# Finding the thickness of a film with (010) faces that gives AlGa2InP4 (Cm) the wanted ionisation energy

For AlGa2InP4 (Cm), I look for the thickness of a film with (010) faces that brings the ionisation energy to 5.541 eV, with a tolerance of 0.020 eV. Each run is a PBE calculation in Quantum ESPRESSO 7.5. I can only run the calculation at the following settings: 4, 5.9, 7.9 and 9.9 Å.

The first run, at 5.9 Å, gives 5.632 eV. The value is too high. With only one run I cannot tell in which direction to move, so I try 9.9 Å next and obtain 5.448 eV. I now know the target lies between the results at 5.9 Å and 9.9 Å. Trying 7.9 Å, between those two, I get 5.542 eV. With this I have reached 5.541 eV within the tolerance, after three runs in all.